This search aims to identify, among 12 crystals that contain tin, one whose band gap equals 1.802 eV within 0.090 eV. The band gap of each candidate is computed individually with AM05 in SIESTA. Structural relaxation had been performed separately, with PBEsol, before the values reported here were computed.

Values of mean atomic mass, already available for each candidate, are as follows.

| candidate | mean atomic mass (u) |
|---|---|
| SnSiO4 (P2) | 35.13 |
| Mn5FeSn2 (Amm2) | 70.99 |
| MgSnO2 (P2_1/m) | 43.75 |
| BaSr3Sn4O12 (Pmm2) | 53.35 |
| Zn3CdSn2O8 (Pm) | 48.14 |
| ZrHfSn2Pb4O12 (Amm2) | 76.40 |
| Sr3Ti2SnO9 (P4/mmm) | 41.42 |
| Ru2SnPb3O9 (P4/mmm) | 72.43 |
| ZrSnTe4 (P-4m2) | 120.06 |
| Zn2GeSn2O8 (C2/m) | 43.75 |
| CdSnO3 (R-3) | 55.82 |
| Ba2HfSnSe6 (P-3m1) | 104.57 |

Earlier results for crystals that contain tin show that those with a higher mean atomic mass mostly have a smaller band gap. This guides the choice of candidates. Beginning with BaSr3Sn4O12, the calculation yields a band gap of 1.471 eV. This is below the target, so a crystal with a lower mean atomic mass is taken next. The choice is MgSnO2, whose mean atomic mass is 43.75 u, and it gives 1.744 eV. This crystal is therefore the one sought, and the search ends here.